Search among crystals of four elements for a target maximum zone-centre phonon frequency without LO shift

Which of 10 crystals of four elements has a maximum zone-centre phonon frequency without LO shift of 1284 cm⁻¹, within 20 cm⁻¹? The maximum zone-centre phonon frequency without LO shift is calculated for one candidate at a time with PET-OMAD-S in UPET. The following table gives the known mean atomic mass of every candidate.

<table>
<tr><th>candidate</th><th>mean atomic mass (u)</th></tr>
<tr><td>ZrMoH2O6 (R-3)</td><td>28.52</td></tr>
<tr><td>RbSr2AsI2 (P-6m2)</td><td>98.24</td></tr>
<tr><td>In5SbAsP3 (R3m)</td><td>86.37</td></tr>
<tr><td>NbW2CN2 (C2)</td><td>83.44</td></tr>
<tr><td>YScAlN3 (Imm2)</td><td>33.81</td></tr>
<tr><td>ZnIn2SnN4 (Pm)</td><td>58.72</td></tr>
<tr><td>GeBiAsTe4 (I-4m2)</td><td>123.85</td></tr>
<tr><td>Ca4Cu2PbBi (R-3m)</td><td>87.95</td></tr>
<tr><td>Zn2HgTe2Se (I-4m2)</td><td>110.92</td></tr>
<tr><td>AlGaAg2Se4 (I-4)</td><td>78.54</td></tr>
</table>

Earlier results for crystals of four elements show that those with a higher mean atomic mass mostly have a lower maximum zone-centre phonon frequency without LO shift. This guides the choice. Starting with RbSr2AsI2 gives a maximum zone-centre phonon frequency without LO shift of 180 cm⁻¹. Too low. The next choice is ZrMoH2O6, whose mean atomic mass is lower at 28.52 u. It yields 1287 cm⁻¹. This crystal meets the criterion, so no further candidates are checked.